PBEsol calculations in Quantum ESPRESSO are run one candidate at a time to find which of 13 crystals of space group Cm has a formation energy of -1.09 eV/atom, within 0.08 eV/atom. From earlier calculations, the mean nearest-neighbour distance is known for every candidate:

```
candidate,mean nearest-neighbour distance (Å)
Zn4Hg4Se3S5,2.3982
Zn2SeS,2.3474
MgCd3Se2S2,2.5294
MnCdSe2,2.5171
AlIn4Sb2As3,2.6090
AlGa3As2N2,2.0733
MgVSbO6,1.8423
Ta2Nb3CN4,2.2010
TiNbMo2N4,2.0781
TiMn2MoO7,1.8487
Cd4TeSe2S,2.6044
Au4AsP5,2.2693
Al3InN4,1.9203
```

Guiding the choice here is a trend from earlier results for crystals of space group Cm, in which a larger mean nearest-neighbour distance mostly comes with a higher formation energy.

1. The first candidate is MgVSbO6, with a formation energy of -2.04 eV/atom.
2. Ta2Nb3CN4 follows, as its mean nearest-neighbour distance of 2.2010 Å is larger and the last result was too low. The result is -1.16 eV/atom.

This matches the target of -1.09 eV/atom within the tolerance, and after two runs the crystal sought has been found.